Finding the strain along [010] under uniaxial stress that gives InAlN2 (Cm) a target volume per atom

This page tracks a search for the strain along [010] under uniaxial stress that brings the volume per atom of InAlN2 (Cm) to 12.75 Å³ within 0.01 Å³, with each run done in VASP at the PBEsol level. Runs are only possible at the following settings: -2.25, -1.5, -0.75 and 0 %.

Starting from 0 %, the result is 12.80 Å³.
Our current value is too high. Physics points the way here: stretching a crystal usually gives it more volume. Following that, we moved to -1.5 % and obtained 12.71 Å³.
Fitting a straight line through the two most recent results gives about -0.83 %, and the nearest setting, -0.75 %, yields 12.76 Å³.
This meets the tolerance, and the search is finished.